Search over pressure for a target lattice parameter c in Al2Co (P-3m1)

The aim is to find the pressure that brings the lattice parameter c of Al2Co (P-3m1) to 5.969 Å, within 0.005 Å. We answer this with PBEsol in VASP 6.6.1. The available settings are limited to 0, 2, 4 and 8 GPa.

The search begins at 0 GPa, which gives 6.064 Å. So far the result is too high. From physics, pressure usually shortens the lattice parameters. This points to 2 GPa, and the run gives 6.038 Å.

From a straight line through the two most recent runs, the target lies at roughly 7.3 GPa. At 8 GPa, the closest available setting, we find 5.970 Å. This satisfies the tolerance, and the search concludes.